Calculations with HSE06 in the unnamed plane-wave code are used to find the strain along [0001] under uniaxial stress for which MgCN2 (R-3m) attains a band gap of 5.42 eV, to within 0.01 eV. The settings considered here are restricted to -3, -2, -1 and 0 %.

At 0 %, a value of 5.15 eV is obtained. The first calculation used the setting at one end of the range and gave a value below the target. The search was accordingly restricted to the remaining side, where -2 % yielded 5.35 eV. From a straight line through the two most recent results, the target is expected at about -2.7 %. The run is made at -3 %, the nearest available setting, and gives 5.42 eV. The result is therefore sufficiently close to the target of 5.42 eV, and no further runs were needed.